We want a crystal with a basal-plane phonon-limited hole mobility at 300 K of 57.85 cm²/(V s), to within 9.00 cm²/(V s), from a list of 12 crystals that contain scandium. The calculations, with PBEsol in Quantum ESPRESSO, go one candidate at a time. Mobilities combine HSE06 bands (VASP) with GGA electron–phonon couplings (Quantum ESPRESSO).

The starting point is the effective hole mass of each candidate, which earlier calculations have already supplied:

| candidate | hole mass (mₑ) |
|---|---|
| YScN2 (P3m1) | 0.44 |
| ScAl2InN4 (R-3m) | 0.69 |
| ScAl2GaN4 (R-3m) | 0.70 |
| ScAl2GaN4 (R3m) | 0.70 |
| ScGaN2 (R3m) | 0.83 |
| Sc2AlGaN4 (R3m) | 0.66 |
| ScAlN2 (P-4m2) | 1.86 |
| ScAlN2 (P4/mmm) | 0.27 |
| Sc2AlN3 (P-3m1) | 0.43 |
| Y2ScGaN4 (R-3m) | 0.55 |
| ScAlN2 (R-3m) | 0.48 |
| ScIn2N3 (P-3m1) | 0.40 |

The choice of candidates is guided by what earlier results show for crystals that contain scandium: a larger effective hole mass usually comes with a lower basal-plane phonon-limited hole mobility at 300 K.

Starting with ScIn2N3, we find a basal-plane phonon-limited hole mobility at 300 K of 149.17 cm²/(V s). The result is above the target. Turning to a crystal with a larger effective hole mass, we pick ScAl2GaN4 (R-3m) (0.70 mₑ) and get 34.06 cm²/(V s). Joining the last two results with a straight line points to an effective hole mass near 0.64 mₑ. The closest remaining candidate is Sc2AlGaN4, at 0.66 mₑ, which yields 61.72 cm²/(V s). With this, the target of 57.85 cm²/(V s) is met within the tolerance, and the search among the crystals is over.